## Setting the volume per atom of CuAg3I4 (P-43m) by adjusting the biaxial strain in the (110) plane

Question: for which biaxial strain in the (110) plane is the volume per atom of CuAg3I4 (P-43m) equal to 34.54 Å³, within 0.04 Å³? I settle it with calculations at the MACE-MPA-0 level in MACE. Runs are only possible at 0, +0.8, +1.6 and +2.4 %.

I start at +1.6 %, which gives 34.76 Å³. The result is too high. I know that stretching a crystal usually gives it more volume, so the next setting is 0 %. It gives 34.27 Å³. A straight line through the last two runs reaches the target at about +0.88 %. The nearest available setting is +0.8 %, which gives 34.52 Å³. The result lies within the tolerance, and I end the search.